### Finding the biaxial strain in the (0001) plane that gives SiSn (P-6m2) a set Debye temperature

The Debye temperature of SiSn (P-6m2) depends on the biaxial strain in the (0001) plane. We look for the setting that gives 308.23 K, within 0.50 K. Each run uses PBEsol in Quantum ESPRESSO. The runs exist for 0, +0.75, +1.5 and +2.25 %, and for no other settings.

The search starts at 0 %, with a result of 316.13 K.

The first run used a setting at one end of the range and gave a value that is too high. Only settings on one side remain. The next run therefore uses +0.75 %, which gives 308.35 K. This meets the target of 308.23 K. The search ends.